The question in this section is which of 11 crystals of two elements has a density of 7.4 g/cm³, to within 0.1 g/cm³. The density was calculated one candidate at a time with PBEsol in VASP 6.6.1.

The mean atomic mass of each candidate is already known and is listed in the table below.

| candidate | structure | mean atomic mass (u) |
|---|---|---|
| Al2Pt | CdI2 type | 83.0 |
| SbO2 | fluorite | 51.3 |
| Al2Pt | P4/mmm | 83.0 |
| In3Ru | P4_2/mnm | 111.4 |
| NiSn | CsCl type | 88.7 |
| Cr2C | I4/mcm | 38.7 |
| RuW7 | Im-3m | 173.5 |
| Si5C3 | Cm | 22.1 |
| NiAs2 | Pnnm | 69.5 |
| Co2Cu | P-3m1 | 60.5 |
| Al5Mo3 | Pmmm | 52.8 |

Among crystals of two elements, previous results show that the density is mostly higher where the mean atomic mass is higher, so the choice was guided by the mean atomic mass.

1. The search started with Al2Pt (CdI2 type), giving a density of 9.0 g/cm³.
2. Since the result is too high, I moved to Co2Cu, whose mean atomic mass is lower at 60.5 u, and this gives 9.4 g/cm³.
3. Co2Cu gives a result further from the target, which goes against the rule of thumb and shows that the mean atomic mass is not all that counts. The search continues below. Since the result is too high, I moved to Cr2C, whose mean atomic mass is lower at 38.7 u, and this gives 7.4 g/cm³.

This is close enough to 7.4 g/cm³ to meet the tolerance, so this crystal is the one that was wanted.